**Which of the crystals of space group P-3m1 has the wanted density**

Here is a search problem. Which of these 11 crystals of space group P-3m1 has a density of 8.37 g/cm³ to within 0.20 g/cm³? We answer it with SevenNet at the SevenNet-l3i5 level, one candidate after another. We already know the mean atomic mass of every candidate, as listed below.

```
candidate  mean atomic mass (u)
La2ScIn9                  113.0
ScGa2InO6                  39.5
Sb2O3                      58.3
In3Pd2                    111.5
Ga3Ni2                     65.3
CoRu2Si6                   47.7
FePt5                     171.9
Cu2SiSnO4                  42.2
Ni2Pd                      74.6
CdCu2SiO4                  41.4
Ba2SrO3                    68.4
```

For crystals of space group P-3m1, earlier results show the mean atomic mass and the density mostly rising together, so a higher mean atomic mass suggests a higher density. That guides our choice. First up is Ba2SrO3, with a result of 5.53 g/cm³. Since the result is too low, La2ScIn9 comes next. Its mean atomic mass of 113.0 u is higher. The calculation gives 7.17 g/cm³. Being below the target, the result points to a higher mean atomic mass. For FePt5 (mean atomic mass 171.9 u), the calculation gave 19.23 g/cm³. The search ends without finding a suitable crystal. By our rule and the values computed so far, the mean atomic mass should lie between 113.0 u and 171.9 u, yet none of the remaining candidates falls there. The closest result was for La2ScIn9, which gave 7.17 g/cm³.